Using VASP with PBEsol, we determined which biaxial strain in the (001) plane brings the density of states near the Fermi level of Ni3RuSiGe3 (Pm) to 0.252 states/eV per atom, allowing a deviation of 0.002 states/eV per atom. Runs are available at -2.4, -1.2, 0, +1.2 and +2.4 % and at no other settings.

We began at 0 %, which yields 0.268 states/eV per atom. This is too high, and since a single run does not indicate which direction to take, a second run was performed at -2.4 %. It gives 0.247 states/eV per atom. The target therefore lies between the results at -2.4 % and 0 %, so -1.2 %, which lies between them, was tried next. It gives 0.253 states/eV per atom. This meets the target within the tolerance, and the search is therefore complete.

A full record of the runs, in the order in which they were made, is given below.

```
strain (%)  DOS within 0.2 eV of the Fermi level (states/eV per atom)
0                                                               0.268
-2.4                                                            0.247
-1.2                                                            0.253
```